Calculations with MACE-MPA-0 in MACE 0.3.16 are used to find out at which biaxial strain in the (010) plane the mean nearest-neighbour distance of AlIn2AsN2 (Pm) equals 2.150 Å, to within 0.001 Å. Only the settings -1.6, -0.8, 0, +0.8 and +1.6 % can be computed.

Starting at −1.6 %, the calculation returns 2.140 Å. So far the value is too low. It is known that stretching a crystal usually moves its atoms apart, and this points to 0 % as the next setting. The run there returns 2.147 Å.

From the last two runs, a linear estimate puts the target at about +0.69 %. The run is made at +0.8 %, the nearest available setting, and gives 2.150 Å. With this result inside the tolerance, the workflow stops, having used three runs in total.